The target is an ionisation energy of 6.2 eV, with a tolerance of 0.1 eV, among 10 films that contain aluminium. Each candidate is calculated separately with PBE+D3 in CP2K. These runs start from structures that had already been relaxed with PBEsol. For each candidate, the band gap from earlier calculations is as follows.

\begin{tabular}{lrrr}
\hline
candidate & crystal structure & film & band gap (eV) \\
\hline
Al5As2P3(100) & Imm2 & 7.9 Å & 1.35 \\
AlInCdO4(11-20) & R3m & 5.0 Å & 1.01 \\
AlGaBi2(11-20) & P3m1 & 4.5 Å & 1.15 \\
Al2GaN3(11-20) & P3m1 & 9.4 Å & 2.28 \\
LaAlO3(11-20) & R-3c & 8.0 Å & 3.79 \\
AlInCu2O4(11-20) & P-3m1 & 7.7 Å & 0.22 \\
Al2AsP(11-20) & R3m & 13.8 Å & 0.91 \\
AlIn2Sb3(100) & I-4m2 & 9.1 Å & 0.73 \\
AlInAsP(11-20) & P3m1 & 8.1 Å & 1.49 \\
AlInO3(11-20) & R3c & 10.3 Å & 1.87 \\
\hline
\end{tabular}

Among films that contain aluminium, a larger band gap has mostly gone with a higher ionisation energy in earlier results, so the next candidate is chosen accordingly.

The search begins with AlInAsP(11-20), which gives 5.4 eV.

The last result lies below the target. Going to a larger band gap, the choice is Al2GaN3(11-20) with 2.28 eV, giving 5.6 eV.

Too low. The next candidate is LaAlO3(11-20), whose band gap is larger at 3.79 eV, and it gives 6.2 eV.

The value is acceptably close to 6.2 eV, which makes this crystal the answer.